This section looks for a mean nearest-neighbour distance of 2.600 Å, to within 0.010 Å, among 12 crystals of space group P3m1 that contain selenium. The mean nearest-neighbour distance of each candidate is computed separately with PBE+D3(BJ) in GPAW. The mean atomic mass of each candidate is already known and is listed below.

```
candidate	mean atomic mass (u)
Zn2SeS	60.4
Hf5Se8S2	105.9
NbMoSe2S2	68.5
Sn5Te4Se5S	102.1
ScAuSe2	100.0
Bi7AsSe4	154.5
PdTeSe	104.3
NbW2MoSe8	99.0
Hg2TeSe	151.9
TiSnSeS3	57.0
Hf5Se4S6	93.4
NbWTeSe3	106.9
```

Since earlier results for crystals of space group P3m1 that contain selenium mostly pair a higher mean atomic mass with a larger mean nearest-neighbour distance, the candidates are chosen accordingly.

We start with Hf5Se4S6, which gives 2.584 Å. The result falls short of the target. The next candidate therefore has a higher mean atomic mass: NbW2MoSe8 (99.0 u), which gives 2.545 Å. Against the rule of thumb, the value for NbW2MoSe8 departs from the target. The mean atomic mass is therefore only a partial guide, and the search continues. Being below the target, this calls for a higher mean atomic mass. NbWTeSe3, at 106.9 u, gives 2.595 Å. With a result inside the tolerance, this is the crystal sought, found after three runs.